# Tuning the mean nearest-neighbour distance of ZnBeGe2N4 (I-4) by pressure

Here the pressure is varied until the calculated mean nearest-neighbour distance of ZnBeGe2N4 (I-4) lies within 0.0008 Å of 1.8346 Å. All runs use r2SCAN+D3(BJ)+SOC in the unnamed plane-wave code. No runs can be made between the listed settings, which are 0, 1.5, 3 and 4.5 GPa.

The first run, at 1.5 GPa, gives 1.8292 Å. It is known that pressure usually brings the atoms closer together. With the value so far too low, the workflow continues on the side this indicates and calculates 0 GPa, which yields 1.8346 Å. This meets the target of 1.8346 Å: at 0 GPa the value is 1.8346 Å, after two runs in total.